Which of 11 crystals of space group Im-3m that contain oxygen has a lattice parameter a of 7.6951 Å, within 0.0400 Å? We calculate the lattice parameter a with PBEsol in the unnamed code, one candidate at a time. For every candidate, we already know the mean atomic mass, listed here:

```
candidate    mean atomic mass (u)
LaY3Al4O12                  35.28
La3LuAl4O12                 44.58
La3YAl4O12                  40.28
Ba4ZrTi3O12                 48.81
LaLu3Al4O12                 48.19
Li3W4O12                    49.90
Ba4Zr3HfO12                 59.67
Na3W4O12                    52.44
Ba4ZrHf3O12                 68.40
Ba4Zr3TiO12                 53.14
K3W4O12                     54.98
```

Earlier results for crystals of space group Im-3m that contain oxygen show that those with a higher mean atomic mass mostly have a larger lattice parameter a, and this guides the choice of the next candidate.

For K3W4O12, the first candidate, the calculated lattice parameter a is 7.7725 Å.

This is too high, so the next candidate has a lower mean atomic mass: Na3W4O12, with 52.44 u. It gives 7.7084 Å.

This value meets the target of 7.6951 Å, so the search has found its crystal.